### Finding the isotropic strain that gives BeSe (zinc blende) a target shortest interatomic distance

The question is which isotropic strain gives BeSe (zinc blende) a shortest interatomic distance of 2.349 Å, within 0.010 Å. Runs at several settings with PBE in the unnamed code answer it. For reference, the available settings are -4.88, -1.56, 0 and +4.89 %, and no others.

A first run is made at 0 %. The result is 2.242 Å.

The value so far is too low. Since stretching the lattice lengthens the bonds, the next run moves to +4.89 %, which gives 2.352 Å.

That is close enough to the target of 2.349 Å, and the search stops here.

Between the runs made, 2.349 Å is reached at about +4.76 %, according to an interpolation.